**Al4AsP3 (Amm2): maximum zone-centre phonon frequency without LO shift controlled by biaxial strain in the (001) plane**

The maximum zone-centre phonon frequency without LO shift of Al4AsP3 (Amm2) is to be brought to 440.26 cm⁻¹, within 1.00 cm⁻¹, by varying the biaxial strain in the (001) plane. Each run is a PET-OMat-S calculation in UPET. The accessible settings are limited to -3.6, -2.4, -1.2 and 0 %.

The first run, at 0 %, gives 417.93 cm⁻¹.

An extreme setting was tried first, and its value is too low. The search therefore moves to the remaining side, starting with -2.4 %, which yields 432.12 cm⁻¹.

The last two runs give a linear estimate of about -3.8 %. At -3.6 %, the nearest available setting, the result is 440.93 cm⁻¹.

This matches the target of 440.26 cm⁻¹ within the tolerance, so the search ends after three runs.